This page records a search for the thickness of a film with (101) faces that brings the mean nearest-neighbour distance of PtS (P4_2/mmc) to 2.316 Å (tolerance 0.001 Å), using SevenNet-l3i5 in SevenNet. I have 9, 12.1, 15.1 and 18.1 Å to choose from when setting up runs, and nothing in between.

Starting at 9 Å, I get 2.300 Å. Since the starting setting was already an extreme one and the result was too low, I could only move in one direction. The next run, with 12.1 Å, gives 2.305 Å. I kept going the same way, to 15.1 Å, and got 2.312 Å. Not far enough yet, so the next run is further along at 18.1 Å, which gives 2.315 Å. That is within the tolerance, so the search ends here.